We search 10 crystals of 5 elements for a band gap of 0.84 eV, within 0.10 eV, calculating one candidate at a time with PBE0 in VASP. The structures we start from come out of an earlier relaxation with PBEsol, not with the method used here.

The mean atomic mass is known for each crystal, and we list it below:

```
candidate              mean atomic mass (u)
HfTiSiGeO8 (I-4m2)                    37.92
CsRbTlBiCl6 (F-43m)                   84.44
Cs6YSc2As3Se3 (P-62m)                 95.86
Li4Al2Ga2Te5Se3 (P1)                  68.51
SrLiHfBiO6 (F-43m)                    57.80
YMgGaSnN4 (Pm)                        44.71
BaSrC4S4N4 (C2)                       32.66
Zn3CdSiSnO8 (R3m)                     41.67
ZnHgSiSe2S2 (P-4)                     73.73
Zn3Cd2HgTe3Se3 (P31m)                103.44
```

Among crystals of 5 elements, a higher mean atomic mass mostly goes with a smaller band gap, judging by earlier results. That guides our choice here. First up is Zn3CdSiSnO8. It comes out at 3.56 eV. The result is above the target, so we go for a higher mean atomic mass. With Cs6YSc2As3Se3, at 95.86 u, we get 0.90 eV. This crystal meets 0.84 eV, and we need to look no further.